The task is to identify, among 13 crystals that contain nitrogen, a crystal whose band gap equals 3.281 eV within 0.200 eV. Calculations are performed with HSE06+D3(BJ) in VASP for one candidate at a time. As a preliminary step, the crystal structures had been relaxed with PBE, and these structures were then used unchanged.

For every candidate the mean atomic mass is known in advance, and it is given in the table below.

```
candidate,structure,mean atomic mass (u)
MgZn2N2,P-3m1,37
GdInN2,R-3m,75
GaN,rock salt,42
MgSiN2,Pna2_1,20
ZnSiN2,Pna2_1,30
Ga6As3P2N,P31m,60
Al2InN3,Cmc2_1,35
In6As3P2N,P31m,82
GaIn5As2N4,Cm,71
NdN,rock salt,79
SrZn2N2,P-3m1,49
MgSiN2,P3m1,20
Ge3N4,P6_3/m,39
```

The choice of candidate follows a trend seen in earlier results for crystals that contain nitrogen: where the mean atomic mass is higher, the band gap is mostly smaller. We begin with GaN, and the calculation gives 1.627 eV. The result is below the target, so we continue with MgSiN2 (Pna2_1), a candidate with a lower mean atomic mass (20 u), and obtain 5.379 eV. By a straight line through the last two results, the target lies near a mean atomic mass of 32 u. ZnSiN2 comes closest among the rest (30 u) and gives 4.669 eV. To bring the value down toward the target, a crystal with a higher mean atomic mass is chosen next: Ge3N4, at 39 u, which gives 3.228 eV. With this value inside the tolerance, the crystal sought has been found, and the search ends after four runs.